Setting the volume per atom of Rb2HgF4 (I4/mmm) by way of the pressure

The question is at what pressure the volume per atom of Rb2HgF4 (I4/mmm) equals 20.27 Å³, give or take 0.05 Å³. Each run is a PET-OMAD-S calculation in UPET 0.3.1. Only a fixed set of settings can be run here: 0, 0.5, 1, 1.5 and 2 GPa.

We start at 1.5 GPa and get 19.74 Å³. We are too low at the moment. Since pressure lowers the volume per atom, 1 GPa is the sensible next step. It comes out at 19.98 Å³. The last two runs, joined by a straight line, point to about 0.40 GPa. So the next run is at 0.5 GPa, the nearest setting available, and it gives 20.24 Å³. Good enough. The search is finished.